### Biaxial strain in the (0001) plane required for a target density in Zr3Hf (P6_3/mmc)

Search over biaxial strain in the (0001) plane for Zr3Hf (P6_3/mmc). Goal: density 8.518 g/cm³ ± 0.020 g/cm³. Each run uses PET-OMAD-S in UPET. Runs are available only at -1.6, -0.8, 0, +0.8 and +1.6 %.

Run 1 at +1.6 % yields 8.262 g/cm³. The value is too low. Since stretching a crystal usually lowers its density, the next setting is +0.8 %, which gives 8.346 g/cm³. The last two runs, joined by a straight line, put the target near -0.84 %. The run at -0.8 %, the closest setting available, gives 8.509 g/cm³. The result lies within tolerance. Total: three runs.

The table gives every run in chronological order.

```
strain (%)  density (g/cm³)
1.6                   8.262
0.8                   8.346
-0.8                  8.509
```